## Finding the biaxial strain in the (001) plane that gives TiAg (P4/nmm) a chosen Drude plasma energy

The question is which biaxial strain in the (001) plane brings the Drude plasma energy of TiAg (P4/nmm) to 4.45 eV, within 0.02 eV. Calculations with r2SCAN in the unnamed plane-wave code answer it. Runs are possible only at -1.5, 0, +1.5 and +3 %.

Starting at +1.5 % yields 4.25 eV. The value falls short of the target. One run cannot show which way to go. A second run at +3 % gives 4.03 eV.

A straight line through the last two results points to roughly +0.1 %. The next run uses 0 %, the nearest setting. It yields 4.44 eV. This is within the tolerance. The search ends.